### The volume per atom of MgZnAl4O8 (F-43m) as a function of biaxial strain in the (111) plane

At which biaxial strain in the (111) plane does the volume per atom of MgZnAl4O8 (F-43m) come to 9.46 Å³, within 0.03 Å³? I answered this with PBE calculations in VASP. Runs can be done at -2, -1, 0, +1 and +2 % and at no other setting.

At 0 %, the first run gave 9.74 Å³. The current value is too high. Stretching a crystal usually gives it more volume, so I chose -1 % as the next setting. It gave 9.60 Å³. A straight line through the last two runs reaches the target at about -2.0 %. The nearest setting available is -2 %, and it gave 9.46 Å³. Since this lies within the tolerance, no further runs were needed. The search took three runs in total.